The question was at which strain along [100] under uniaxial stress the transverse strain of BaSrTa2O6 (P4/mmm) would be 0.374 %, with a tolerance of 0.040 %. It was answered by runs with PBE in CP2K 2026.2. The available settings were limited to -1.6, -0.8, +0.8 and +1.6 %, and no runs were made at other values.

At +1.6 %, the starting point, the result was -0.387 %. The result up to this point was too low. Because a crystal that is stretched in one direction usually shrinks across it, the setting was changed to -0.8 %. This gave 0.203 %.

The straight line through the two most recent results crossed the target near -1.50 %. At -1.6 %, the nearest available setting, the result was 0.401 %. The target of 0.374 % was thereby met within the tolerance, and the search ended after three runs.